This search goes through 12 crystals that contain aluminium looking for a band gap of 2.8 eV within 0.1 eV. The band gap of each candidate comes from a separate PBE calculation in Quantum ESPRESSO 7.5. Before these calculations, the crystal structures had been relaxed with PBEsol. The following table gives the mean atomic mass of each candidate, known before the search starts.

| candidate | mean atomic mass (u) |
|---|---|
| Al3In3P2N4 (Cm) | 45.3 |
| Al2GaN3 (I4/mmm) | 27.6 |
| Al3NiPt (P3m1) | 66.9 |
| ScAlN2 (C2/m) | 25.0 |
| AlNO4 (I-4) | 17.5 |
| Sc4AlN5 (R-3m) | 27.7 |
| La2MnAlO6 (P4/mmm) | 45.6 |
| Al6P5N (P31m) | 27.6 |
| Sr2TaAlO6 (C2/m) | 47.9 |
| LaAl2FeO6 (Fm-3m) | 34.5 |
| AlInO3 (Cm) | 38.0 |
| ScAlO3 (I4/mcm) | 24.0 |

Previous results for crystals that contain aluminium show band gap mostly decreasing as mean atomic mass increases, so the candidates are chosen with that in mind.

1. Our first calculation is for LaAl2FeO6, with a result of 0.0 eV.
2. Since we fell short, the next choice is AlNO4, with a lower mean atomic mass of 17.5 u. Its result is 5.9 eV.
3. The result is above the target. Next is Sc4AlN5, whose mean atomic mass is higher at 27.7 u, and it comes out at 0.2 eV.
4. From the last two results, a linear estimate gives a mean atomic mass of about 23.0 u. ScAlO3, at 24.0 u, is the closest remaining candidate, and the calculation gives 2.8 eV.

This crystal meets the target within the tolerance. The search took four runs in total.